Determination of the biaxial strain in the (100) plane at which Li3Al2Bi2 (C2/m) attains a given density

The question to be answered is at which biaxial strain in the (100) plane the density of Li3Al2Bi2 (C2/m) reaches 5.248 g/cm³, within 0.007 g/cm³. It is answered by calculations with PBEsol in GPAW 26.7.0. The settings at which a calculation may be performed are restricted to -2.4, -1.6, -0.8 and 0 %.

A starting value of 5.109 g/cm³ is obtained at 0 %. It is known that stretching a crystal usually lowers its density. With the current value too low, the setting is therefore moved to -0.8 %, and 5.155 g/cm³ is obtained. The linear estimate from the last two runs is about -2.42 %. Since -2.4 % is the nearest available setting, it is chosen, and it gives 5.251 g/cm³. This value is accepted, as it lies within the tolerance of the target.